## Screening of crystals that contain vanadium with respect to Young's modulus

Among 9 crystals that contain vanadium, the one with a Young's modulus of 216 GPa, within 20 GPa, was sought. The Young's modulus was calculated for one candidate at a time at the PET-OMAD-S level with UPET.

The following table lists the candidates together with their formation energy, taken from earlier calculations.

```
candidate        formation energy (eV/atom)
TaVN2 (Pmm2)                         -1.328
VMo3 (Fm-3m)                         -0.100
V3Sn (Pm-3n)                         -0.108
V3Ga3N8 (P-6)                        -0.589
TaVC2 (P4/mmm)                       -0.556
TiVC2 (P4/mmm)                       -0.735
TaVN2 (P-6m2)                        -1.327
V6PN2 (P312)                         -0.813
TiTa2VC4 (C2/m)                      -0.725
```

Among crystals that contain vanadium, a higher formation energy has been found in earlier results to go mostly with a lower Young's modulus, and the selection was guided accordingly.

A value of 523 GPa was obtained for the first candidate, TaVN2 (Pmm2). This result is too high, so a crystal with a higher formation energy was chosen next: TaVC2, whose formation energy is -0.556 eV/atom. It gave 425 GPa. A crystal with a higher formation energy was required, since the result was too high. For VMo3, with -0.100 eV/atom, the calculation yielded 222 GPa. Agreement within the tolerance was thereby obtained, and the search among the crystals was ended after three runs.